## Choosing the pressure that gives NiPd3Ge4 (Pm) a wanted density

The question is at which pressure the density of NiPd3Ge4 (Pm) reaches 9.13 g/cm³, within 0.03 g/cm³. Calculations with PET-OMat-S in UPET 0.3.1 answer it. Calculations are available only at 0, 2.5, 5, 7.5 and 10 GPa.

The first setting tried is 0 GPa. The calculation gives 8.72 g/cm³.

The last value was too low. It is known that pressure raises the density. We therefore try 2.5 GPa. With this setting the result is 8.89 g/cm³.

A straight line through the two latest runs suggests about 6.0 GPa. The run is made at 5 GPa, the closest available setting. It gives 9.05 g/cm³.

The change was in the right direction. It was too small. A run further on, at 10 GPa, gives 9.34 g/cm³.

A linear estimate from the last two runs puts the target near 6.4 GPa. The closest setting that can be used is 7.5 GPa. The run there gives 9.20 g/cm³.

Between 5 GPa and 7.5 GPa the result passes the target of 9.13 g/cm³. Neither of these neighbouring settings lands within the tolerance. There is no further setting between them. The closest is 7.5 GPa, giving 9.20 g/cm³. Linear interpolation places the target at about 6.3 GPa.